# Which of the crystals that contain carbon has the wanted maximum zone-centre phonon frequency without LO shift

Which of 9 crystals that contain carbon has a maximum zone-centre phonon frequency without LO shift of 574.54 cm⁻¹, within 20.00 cm⁻¹? We calculate the maximum zone-centre phonon frequency without LO shift one candidate at a time with LDA in CP2K 2026.2.

Each candidate's mean atomic mass is given here:

| candidate | structure | mean atomic mass (u) |
|---|---|---|
| BAsC2 | Pmm2 | 27.4 |
| GeSn2C | R3m | 80.5 |
| GeSn2C | P3m1 | 80.5 |
| ZnNi3C | Pm-3m | 50.7 |
| Sn5C3 | P-43m | 78.7 |
| SiCO4 | F-43m | 17.3 |
| SiC | Pmma | 20.0 |
| Si3SnC4 | P-43m | 31.4 |
| Si5Sn2C | Cmm2 | 48.7 |

We use a trend from earlier results for crystals that contain carbon: where the mean atomic mass is higher, the maximum zone-centre phonon frequency without LO shift is mostly lower.

The first candidate is SiCO4. Its maximum zone-centre phonon frequency without LO shift comes out as 1318.13 cm⁻¹. Too high. Next is GeSn2C (P3m1), whose mean atomic mass is higher, at 80.5 u. The result is 536.45 cm⁻¹. From the last two results, a straight line gives about 77.4 u for the mean atomic mass. We take Sn5C3 (78.7 u) and get 498.62 cm⁻¹. Sn5C3 does not follow the rule of thumb and lands further off. The mean atomic mass is not the whole story. We go on. Since the result is too low, the next candidate has a lower mean atomic mass: Si5Sn2C, at 48.7 u, giving 580.20 cm⁻¹. This crystal is the one we were looking for.